Calculations with PBE in FLEUR MaX-R8.1 are used to find out at which thickness of a film with (001) faces the density of states near the Fermi level of MoSi2 (I4/mmm) equals 0.467 states/eV per atom, to within 0.050 states/eV per atom. The calculations start from structures that were relaxed earlier with PBEsol. Runs are available only at the following settings: 3.9, 7.8, 11.7 and 15.6 Å.

The first run, at 3.9 Å, gives 1.254 states/eV per atom. The first run used the setting at one end of the available range, and its result was too high. Only settings on one side of it remain, so the next run uses 11.7 Å, which gives 0.326 states/eV per atom. The runs at 3.9 Å and 11.7 Å bracket the target. A run at 7.8 Å, which lies between them, gives 0.467 states/eV per atom. This meets the target: at 7.8 Å, the result is 0.467 states/eV per atom. In total, three runs were needed.

The runs discussed so far appear below, listed in the order in which they were made.

| thickness (Å) | DOS within 0.2 eV of the Fermi level (states/eV per atom) |
|---|---|
| 3.9 | 1.254 |
| 11.7 | 0.326 |
| 7.8 | 0.467 |